**Finding a crystal with a target transverse speed of sound among crystals of space group R-3 that contain fluorine**

Among 13 crystals of space group R-3 that contain fluorine, we search for one with a transverse speed of sound of 2.55 km/s, within 0.06 km/s, calculating each candidate in turn with PBEsol in VASP. Each candidate's mean nearest-neighbour distance comes from earlier calculations and appears in the table below.

```
candidate,mean nearest-neighbour distance (Å)
CsBrF6,2.0396
LiAsF6,1.7933
LiPF6,1.6769
AlGaF6,1.8231
AlInF6,1.8470
CsNbF6,2.0551
ZnPdF6,1.9338
GaInF6,1.9237
RbPF6,1.7974
MgPdF6,1.9235
CdSnF6,2.0173
CdPdF6,1.9567
LiBiF6,2.0203
```

The search draws on a trend in earlier results for crystals of space group R-3 that contain fluorine. Those with a larger mean nearest-neighbour distance mostly show a lower transverse speed of sound. For AlGaF6, the first candidate, the calculation returns 3.71 km/s. Too high. We turn to CdSnF6, whose mean nearest-neighbour distance is larger at 2.0173 Å, and obtain 1.78 km/s. Drawing a straight line through the latest two points, we expect the target at a mean nearest-neighbour distance of about 1.9398 Å. ZnPdF6, with 1.9338 Å, is the nearest choice and returns 2.36 km/s. On a straight line, the target sits at a mean nearest-neighbour distance around 1.9064 Å. We pick MgPdF6, whose mean nearest-neighbour distance of 1.9235 Å comes closest, and obtain 2.66 km/s. To bring the value down, we try GaInF6, with a mean nearest-neighbour distance of 1.9237 Å, which is larger. It returns 2.54 km/s. GaInF6 meets the target with 2.54 km/s, after five runs.